The goal is a volume per atom of 10.752 Å³ for Ru3WO8 (Pmmm), within 0.010 Å³. We vary the biaxial strain in the (001) plane and calculate with PET-MAD-S 1.6 in UPET. Calculations are available only at -0.5, 0, +0.5 and +1 %.

We start at −0.5 %. This gives 10.586 Å³.
So far the value is too low. The next setting is 0 %, chosen because stretching a crystal usually gives it more volume. It gives 10.667 Å³.
The last two runs suggest, by a straight line, about +0.52 %. The closest setting we can use is +0.5 %. It yields 10.749 Å³.
This value is close enough to 10.752 Å³. The search is complete after three runs.